We search 14 elemental crystals for an entropy at 298 K of 65.40 J/(K·mol of atoms), allowing 2.00 J/(K·mol of atoms). The candidates are calculated one after another with PET-OMAD-S, using UPET 0.3.1. For each candidate the mean nearest-neighbour distance is already known from earlier calculations:

```
candidate  structure  mean nearest-neighbour distance (Å)
Ir               hcp                               2.7064
Nb               bcc                               2.8350
Y                hcp                               3.4800
Sn           diamond                               2.8272
Zr               hcp                               3.1484
Pd              R-3m                               2.7264
Re               hcp                               2.7306
C           P6_3/mmc                               1.5352
Pb               fcc                               3.4899
Rh              R-3m                               2.6635
Ti               hcp                               2.8393
Pb               hcp                               3.4745
Cu              R-3m                               2.5181
Al               fcc                               2.8390
```

Earlier results for elemental crystals show that those with a larger mean nearest-neighbour distance mostly have a higher entropy at 298 K. This guides the choice.

For the first candidate, Rh, the calculation gives 30.32 J/(K·mol of atoms). The result is below the target. We therefore turn to a crystal with a larger mean nearest-neighbour distance, namely Pb (fcc) (3.4899 Å), and obtain 65.16 J/(K·mol of atoms). The search is therefore complete after two runs, and this crystal is the answer.